We want to find, among 11 crystals that contain gallium, one whose minimum direct gap is 1.350 eV to within 0.040 eV. Each candidate is calculated in turn with r2SCAN in VASP. The crystal structures used here had been relaxed beforehand with PBE+D3(BJ). The following table lists the mean atomic mass of all candidates, which is already available.

```
candidate   structure  mean atomic mass (u)
GaSe              R3m                 74.35
GaB5P2N4           Cm                 20.15
GaIn2Se3         C2/m                 89.38
GaTe         P6_3/mmc                 98.66
Ga4TeSe2S         R3m                 74.56
Ga4TeSeS2         R3m                 68.70
GaInTe2         P-6m2                109.94
GaIn3TeSe3       P3m1                 97.34
Al2GaN3         P-3m1                 27.62
GaInS2           P3m1                 62.17
Ga4Te2SeS          Pm                 80.64
```

To pick candidates, we rely on what earlier results for crystals that contain gallium show: those with a higher mean atomic mass mostly have a smaller minimum direct gap.

Starting with Ga4TeSeS2, the minimum direct gap is 0.740 eV. Because the result is too low, we choose Al2GaN3 next, whose mean atomic mass of 27.62 u is lower. Its value is 2.857 eV. Fitting a straight line through the two most recent results gives a mean atomic mass of about 56.86 u, and the nearest remaining candidate, GaInS2 at 62.17 u, yields 1.375 eV. This crystal therefore fulfils the search, which ends after three runs.